The question was which of 9 crystals that contain aluminium has a bulk modulus of 47.4 GPa, within 3.0 GPa. I calculated the bulk modulus one candidate at a time with PET-MAD-S 1.6 in UPET.

Here is the formation energy for each candidate, taken from earlier calculations:

```
candidate	formation energy (eV/atom)
Ca4AlBi (P4mm)	-0.5012
Al3S4 (Fd-3m)	-1.0956
Al3P2N (Imm2)	-0.8465
Al5As2P3 (I-4m2)	-0.6822
Li2AlAg (F-43m)	-0.2307
AlGaInAs3 (Cm)	-0.4698
Al2In2Se5S (C2)	-0.7923
Al3In3Sb2AsP3 (Aem2)	-0.4026
ScAl5N6 (P3m1)	-1.6431
```

To choose, I relied on what earlier results show for crystals that contain aluminium: where the formation energy is higher, the bulk modulus is mostly lower.

The first candidate was Al3P2N, and its bulk modulus came out as 110.2 GPa. Too high, so I picked Li2AlAg, whose formation energy of -0.2307 eV/atom is higher. Its result was 47.4 GPa. This one fits, and the search ended after two runs.